**On the share of Fe replaced by Mn required for a prescribed net spin moment per atom of Fe (bcc)**

For Fe (bcc), the share of Fe replaced by Mn is sought that yields a net spin moment per atom of 0.4 μB, with a tolerance of 0.1 μB. Answers are obtained from LDA calculations carried out with SIESTA. The crystal structures were relaxed beforehand with PBEsol. The set of settings at which runs were possible comprises 0, 25, 50 and 100 % and no others.

The search starts at 50 % and returns 1.5 μB. The result exceeds the target. As the direction of the dependence is not yet known, a further run at 25 % is performed, yielding 1.8 μB. Since the previous step led away from the target, the next calculation is placed on the other side, at 100 %, yielding 0.4 μB. This falls within the tolerance, and the search is accordingly concluded.